The question here is which strain along [001] under uniaxial stress brings the minimum direct gap of Rb4Ca3CdCl12 (Im-3m) to 6.15 eV, with a tolerance of 0.01 eV. The runs were done with HSE06@PBE in GPAW 26.7.0. Before these calculations, all structures had been relaxed with LDA. We can run the calculations at -0.75, 0, +0.75 and +1.5 %, and at no other settings.

At 0 %, the first result is 6.22 eV.
The value is above the target. Since one run gives no direction, we try +0.75 % next, which gives 6.18 eV.
A straight line through the two latest results hits the target at about +1.31 %. The closest setting is +1.5 %, with a result of 6.15 eV.
The result lies within the tolerance, and the search is done after three runs.